Which of 12 films that contain lead has an electron affinity of 3.70 eV, within 0.04 eV? The electron affinity is calculated with PBE in CP2K 2026.2, one candidate at a time. These calculations start from structures already relaxed with PBEsol.

Earlier calculations give the band gap for each candidate. The values are listed below.

| candidate | crystal structure | film | band gap (eV) |
|---|---|---|---|
| SnPb4Se5(100) | I4/mmm | 8.6 Å | 0.791 |
| Pb2SeS(10-10) | R-3m | 4.9 Å | 1.152 |
| Pb5Se2S3(11-20) | R-3m | 4.2 Å | 1.660 |
| Pb6SeS5(100) | C2/m | 12.6 Å | 0.979 |
| Pb4SeS3(11-20) | R-3m | 8.4 Å | 1.193 |
| PbS2(100) | I4/mcm | 12.1 Å | 0.297 |
| Pb4TeSe2S(110) | P4mm | 12.3 Å | 0.726 |
| SnPbTeSe(11-20) | R3m | 8.8 Å | 0.764 |
| Pb5TeSe4(100) | C2/m | 6.3 Å | 0.527 |
| Pb5SeS4(11-20) | R-3m | 4.2 Å | 1.669 |
| CdPbSeS(11-20) | R3m | 4.2 Å | 1.704 |
| SnPbSeS(11-20) | P3m1 | 6.2 Å | 0.734 |

Earlier work on films that contain lead links band gap to electron affinity. A larger band gap mostly comes with a smaller electron affinity. The choice of candidates follows this.

CdPbSeS(11-20) is calculated first and gives 3.47 eV. The result is below the target, so we pick a crystal with a smaller band gap. This is Pb5Se2S3(11-20), with 1.660 eV. It yields 3.15 eV. The result for Pb5Se2S3(11-20) moved away from the target, against the rule of thumb. So the band gap is not all that counts. The search continues. Since the result is too low, the next choice is Pb6SeS5(100), with a smaller band gap of 0.979 eV. The calculation gives 3.38 eV. This is too low. The next candidate should have a smaller band gap. Pb4TeSe2S(110), at 0.726 eV, gives 3.66 eV. That is within the tolerance. The answer is Pb4TeSe2S(110), with 3.66 eV.